**Choice of biaxial strain in the (0001) plane for a target mean nearest-neighbour distance in ScGe2SbS5 (P3m1)**

The task in this entry is to find the biaxial strain in the (0001) plane at which the mean nearest-neighbour distance of ScGe2SbS5 (P3m1) comes to 2.6181 Å, with a tolerance of 0.0020 Å. I use rev-vdW-DF2 in VASP 6.6.1. Only the settings -2, -1, 0, +1 and +2 % are open to calculation.

A first calculation at 0 % yields 2.6281 Å. The value so far is too high. Since stretching a crystal usually moves its atoms apart, I move to -1 %, which gives 2.6177 Å. This is within the tolerance, so I stop here. Exactly 2.6181 Å would, by interpolation between the runs, lie at about -0.96 %.